For AlInO3 (R3c), which biaxial strain in the (0001) plane brings the minimum direct gap to 2.915 eV? We accept a result within 0.010 eV. Calculations are done with rSCAN, using VASP. Before these calculations, the structures had been relaxed with PBEsol. Runs are possible only at 0, +0.75, +1.5 and +2.25 %.

The first run is at 0 %. It gives 3.082 eV. The first run used the setting at one end of the range, and its value came out too high. Only settings on one side remain, so +0.75 % is next. It gives 3.005 eV. The last two runs define a straight line. It meets the target at roughly +1.63 %. At +1.5 %, the nearest setting, we get 2.922 eV. That is close enough to 2.915 eV. We stop here.